# Solving for biaxial strain in the (010) plane: the density of ZrSi2Ge2SnN8 (Pm)

We look for the biaxial strain in the (010) plane that brings the density of ZrSi2Ge2SnN8 (Pm) to 4.538 g/cm³ within 0.020 g/cm³, using PET-OMAD-S in UPET 0.3.1. Runs are possible at -3, -1.5, 0, +1.5 and +3 %, and at no other setting.

We start at 0 % and obtain 4.749 g/cm³. The current result is too high. We use the fact that stretching a crystal usually lowers its density and choose +3 % as the next setting. This run gives 4.533 g/cm³. That is close enough to the target 4.538 g/cm³, and the search ends. It takes two runs in total. Interpolation between the runs puts exactly 4.538 g/cm³ at about +2.93 %.